Finding the biaxial strain in the (110) plane that gives HfSiO4 (I4_1/amd) the wanted in-plane stress

Our question is this: which biaxial strain in the (110) plane brings the in-plane stress of HfSiO4 (I4_1/amd) to -6.3 GPa, to within 0.6 GPa? To find out, we run calculations with SevenNet-l3i5 in SevenNet. We can only run the calculations at the following settings: -2, -1, +1 and +2 %. Values in between are not available.

The first run, at +2 %, gives 6.1 GPa.
The value so far is too high. Since more stretching needs more tensile stress, the next run uses +1 %, and it gives 3.1 GPa.
If we draw a straight line through the last two results, it hits the target at about -2.1 %. We run the nearest available setting, -2 %, and get -6.5 GPa.
This result is within the tolerance, and we are done after three runs.